## Identifying a crystal with the target density among crystals of two elements

We search 12 crystals of two elements for a density of 8.957 g/cm³, within 0.200 g/cm³, with one SevenNet-l3i5 calculation in SevenNet per candidate. Each candidate's mean atomic mass, already known, is listed in the table.

| candidate | structure | mean atomic mass (u) |
|---|---|---|
| Co2Pd | CdI2 type | 74.76 |
| HfN | rock salt | 96.25 |
| Fe2P | antifluorite | 47.55 |
| TiO2 | P2_1/c | 26.62 |
| Ta3N5 | Cmcm | 76.61 |
| Sb3N5 | Cmcm | 54.41 |
| WP2 | I4/mcm | 81.93 |
| GdBi | rock salt | 183.12 |
| Nb2As3 | C2/m | 82.12 |
| NiPd | P4/mmm | 82.56 |
| NiCu | P4/mmm | 61.12 |
| Si3N4 | Fd-3m | 20.04 |

The choice uses the trend found earlier for crystals of two elements: a higher mean atomic mass mostly comes with a higher density.

First, Sb3N5 is calculated, giving 6.409 g/cm³. The value falls short of the target, so HfN, with a higher mean atomic mass of 96.25 u, comes next and gives 13.690 g/cm³. A linear estimate from the last two results places the target at a mean atomic mass of about 69.05 u. The closest remaining candidate is Co2Pd, at 74.76 u, which gives 9.803 g/cm³. Being too high, the result calls for a lower mean atomic mass. NiCu, with 61.12 u, gives 9.038 g/cm³. This crystal matches the target of 8.957 g/cm³ within tolerance and is the one sought, found after four runs.